## Screening crystals of space group Cm by minimum direct gap

This search runs through 11 crystals of space group Cm, one calculation at a time, until one has a minimum direct gap of 1.30 eV, within 0.10 eV. All calculations use PBEsol in Quantum ESPRESSO 7.5.

Previous calculations have established the formation energy of every candidate. These values are collected in the following table.

```
candidate,formation energy (eV/atom)
Cd5PbSe3S3,-0.528
LaYSc2O6,-3.533
YAl3N4,-1.341
Sc2Sn2Te4Se,-0.812
YAl2InN4,-0.983
Ga3In3Sb2P4,-0.181
Cd4TeSe2S,-0.514
Al2GaIn3As3P3,-0.311
Al3GaSb3P,-0.181
Cs4As3Cl3,-1.079
MgZn3Hg2S6,-0.686
```

Previous results for crystals of space group Cm point to a pattern. Those with a higher formation energy tend to have a smaller minimum direct gap, and this pattern steers the search. The first candidate is Cd4TeSe2S, whose minimum direct gap comes out at 0.34 eV. This is too low, so the next candidate should have a lower formation energy: YAl3N4, with -1.341 eV/atom. It gives 2.98 eV. A linear estimate from the two latest results suggests a formation energy of roughly -0.815 eV/atom. Among those not yet tried, Sc2Sn2Te4Se is nearest, with -0.812 eV/atom. Its result is 0.69 eV. A straight line through the last two results puts the target at a formation energy of about -0.953 eV/atom. Of the candidates left, YAl2InN4 comes nearest (-0.983 eV/atom), and it gives 1.94 eV. That is where the search ends without a match. Judging by the results so far and the rule that guided the search, the crystal we are after should have a formation energy between -0.983 eV/atom and -0.812 eV/atom, yet none of the candidates not yet tried falls in that range. The closest result, 0.69 eV, came from Sc2Sn2Te4Se.